Which of 13 crystals of space group C2/c has a density of 1.624 g/cm³, within 0.200 g/cm³? We calculated the density for one candidate at a time with PBE in the unnamed plane-wave code. The mean atomic mass is already known for each candidate:

| candidate | mean atomic mass (u) |
|---|---|
| Sn | 118.71 |
| Na3Sb2 | 62.50 |
| S | 32.06 |
| Ba | 137.33 |
| NaH3 | 6.50 |
| Cu | 63.55 |
| Br | 79.90 |
| Se | 78.97 |
| TeO | 71.80 |
| LiH | 3.97 |
| FeO | 35.92 |
| Nb2PtSe5 | 96.97 |
| Ga | 69.72 |

For crystals of space group C2/c, earlier results show that a higher mean atomic mass mostly goes with a higher density. The choice of candidate follows this.

We began with Se, which gives 4.491 g/cm³. The value is too high, so the next candidate, FeO, has a lower mean atomic mass (35.92 u). It yields 5.532 g/cm³. For FeO the value went the wrong way despite the rule of thumb, which shows that the mean atomic mass does not decide everything. We carried on. To lower the result, LiH is chosen, whose mean atomic mass is lower (3.97 u). Its value is 0.358 g/cm³. From the last two runs, a linear estimate points to a mean atomic mass of about 11.79 u. NaH3, with 6.50 u, is closest among the rest and yields 0.698 g/cm³. The result is below the target, so we moved to S, whose mean atomic mass is higher at 32.06 u. It gives 1.516 g/cm³. That identifies the crystal sought, and no further candidates are needed.